### Adjusting pressure to reach a target lattice parameter a for V2O5 (Pmmn)

At which pressure does the lattice parameter a of V2O5 (Pmmn) reach 3.548 Å, within 0.001 Å? I answer this with PBE+D3(BJ) calculations in VASP 6.6.1. The workflow only runs at a fixed set of settings, so I can choose among 0, 0.5, 1 and 2 GPa and no other values.

The first run, at 0 GPa, gives 3.551 Å.

So far the result has been too high. Pressure usually shortens the lattice parameters, which is why I chose 0.5 GPa for the next run. The result was 3.548 Å.

The search is complete after two runs, as the result falls within the tolerance.